The question was which pressure gave ZnCdAsCl (R3m) a mean nearest-neighbour distance of 2.4834 Å, within 0.0010 Å. It was answered with calculations using PBEsol in VASP. The workflow allowed runs at 0, 0.5, 1, 1.5 and 2 GPa and at no other settings.

The search began at 0.5 GPa, which gave 2.4954 Å. At this point the result was too high. It is known that pressure usually brings the atoms closer together. The search therefore moved to 1.5 GPa, which gave 2.4831 Å. The result lay close enough to the target of 2.4834 Å, so the search stopped here. The runs, interpolated, gave about 1.476 GPa as the setting for exactly 2.4834 Å.